Question: at which pressure does the effective hole mass of CsBiF4 (R-3m) reach 1.835 mₑ, within 0.010 mₑ? Calculations with r2SCAN in GPAW answer it. Runs are possible only at 0, 1.5, 3 and 6 GPa.

The first run, at 0 GPa, gives 1.911 mₑ. The opening run takes an extreme setting. Its value comes out too high, so only the settings on one side stay in play. Next is 3 GPa, which gives 1.789 mₑ.

A straight line through the last two runs reaches the target near 1.9 GPa. The nearest available setting is 1.5 GPa, which gives 1.840 mₑ. With this result inside the tolerance, the search ends. It takes three runs in all.